The goal here is to find, among 12 crystals of space group R32, a crystal with a band gap of 3.5 eV, within 0.2 eV. Each candidate is calculated separately with PBE in VASP.

The mean nearest-neighbour distance of each candidate is known from earlier calculations and is listed below.

<table>
<tr><th>candidate</th><th>mean nearest-neighbour distance (Å)</th></tr>
<tr><td>Mg2SiCO6</td><td>1.5668</td></tr>
<tr><td>LiCrC2O6</td><td>1.4693</td></tr>
<tr><td>CeGa2PbO6</td><td>2.0739</td></tr>
<tr><td>Sr3LaSi8</td><td>2.6745</td></tr>
<tr><td>CaLaSn2O6</td><td>2.1952</td></tr>
<tr><td>RbZn2BO3F2</td><td>1.8024</td></tr>
<tr><td>Sc2TiPbO6</td><td>1.9827</td></tr>
<tr><td>Ag2Au3Bi</td><td>2.9100</td></tr>
<tr><td>SnO2</td><td>1.9616</td></tr>
<tr><td>GeO2</td><td>1.7603</td></tr>
<tr><td>SiO2</td><td>1.6287</td></tr>
<tr><td>SrSc2NbO6</td><td>2.0158</td></tr>
</table>

The choice of candidate is guided by earlier results for crystals of space group R32, in which a larger mean nearest-neighbour distance mostly came with a smaller band gap.

The search starts with Sr3LaSi8, which gives 0.0 eV.

Too low. The next choice is RbZn2BO3F2, with a smaller mean nearest-neighbour distance of 1.8024 Å, and it yields 3.4 eV.

The search ends here, as this crystal matches what we were looking for.